Calculations with r2SCAN+rVV10 in VASP, done for one candidate at a time, are used to find which of 16 crystals that contain aluminium has a formation energy of -0.54 eV/atom, within 0.04 eV/atom.

From earlier calculations, the mean nearest-neighbour distance of every candidate is already known, as listed below.

| candidate | mean nearest-neighbour distance (Å) |
|---|---|
| ZrTiAl6 (P4/nmm) | 2.7735 |
| Al2PN (R3m) | 2.0229 |
| AlBN2 (C2/m) | 1.5314 |
| AlGaAu2S4 (I-4) | 2.3218 |
| Al3Ag (Cu3Au type) | 2.8467 |
| Nb3AlRhMo3 (Pmm2) | 2.5914 |
| TiTaAl2 (Pmmm) | 2.8045 |
| Al2Ir (I4/mmm) | 2.6196 |
| Al2GaAs3 (Imm2) | 2.4505 |
| Al2AsP (P-4m2) | 2.4021 |
| Al2Ge2S5 (P-3m1) | 2.5001 |
| Al3Pb (Cu3Au type) | 3.0682 |
| Ti3Al (P6_3/mmc) | 2.8133 |
| VAlO3 (cubic perovskite) | 1.9414 |
| AlCu (P4/mmm) | 2.5668 |
| Al4As3P (Pc) | 2.4090 |

Guiding the choice is a trend seen in earlier results for crystals that contain aluminium: a larger mean nearest-neighbour distance mostly goes with a higher formation energy.

Starting with AlCu, the calculation gives -0.17 eV/atom. Since the result is too high, the next candidate has a smaller mean nearest-neighbour distance. AlGaAu2S4, with 2.3218 Å, gives -0.62 eV/atom. According to a straight line through the last two results, the target corresponds to a mean nearest-neighbour distance near 2.3654 Å. Al2AsP, whose mean nearest-neighbour distance of 2.4021 Å is closest among those left, yields -0.66 eV/atom. With Al2AsP, the result moved away from the target, so factors other than the mean nearest-neighbour distance play a part. The search goes on. Since the result is too low, the next candidate has a larger mean nearest-neighbour distance. Al2GaAs3, with 2.4505 Å, gives -0.55 eV/atom. Since the result falls within the tolerance of the target, this crystal is the answer and the search ends.